Target mean nearest-neighbour distance for Ir (fcc): search over share of Ir replaced by Ni

Calculations with PBEsol in VASP are used to determine the share of Ir replaced by Ni at which the mean nearest-neighbour distance of Ir (fcc) equals 2.447 Å, within 0.010 Å. Calculations are available only at the following settings: 0, 25, 50 and 100 %.

Starting at 50 %, the calculation returns 2.569 Å.

This is above the target, and a single run does not show which way to go, so a second run is made at 100 %. It gives 2.447 Å.

This is within the tolerance, and the search was stopped after two runs.